We search for the pressure that brings the lattice parameter a of AgBr (rock salt) to 5.61 Å ± 0.01 Å. All runs use PBEsol in VASP 6.6.1. Runs are possible only at 0, 2, 4, 6 and 8 GPa.

A first calculation at 0 GPa yields 5.67 Å.

So far the value is too high. We know that pressure usually shortens the lattice parameters. The search therefore moves to 2 GPa and obtains 5.61 Å.

This lies within the tolerance. The search stops here, after two runs.